We look for a crystal among 8 crystals of two elements whose minimum direct gap is 7.270 eV, to within 0.200 eV. Each candidate is calculated separately with r2SCAN+D3(BJ), using the unnamed code. For each candidate, the formation energy is known from previous calculations, as listed here.

| candidate | structure | formation energy (eV/atom) |
|---|---|---|
| CO2 | R-3c | -1.40 |
| InAs | zinc blende | -0.37 |
| InP | zinc blende | -0.36 |
| Al2O3 | Cmc2_1 | -3.22 |
| Al2O3 | R-3c | -3.36 |
| Se2C | R-3c | 0.67 |
| Te2C | R-3c | 1.13 |
| CS2 | R-3c | 0.20 |

The choice is guided by earlier results for crystals of two elements. In those, crystals with a higher formation energy mostly show a smaller minimum direct gap. We start with Te2C and obtain a minimum direct gap of 1.352 eV. The result is below the target. We therefore choose a candidate with a lower formation energy, namely Al2O3 (Cmc2_1) (-3.22 eV/atom), and obtain 5.023 eV. Since we are below the target, we move to a lower formation energy. Al2O3 (R-3c), at -3.36 eV/atom, gives 7.246 eV. This crystal is therefore the one we were looking for, and the search ends after three runs.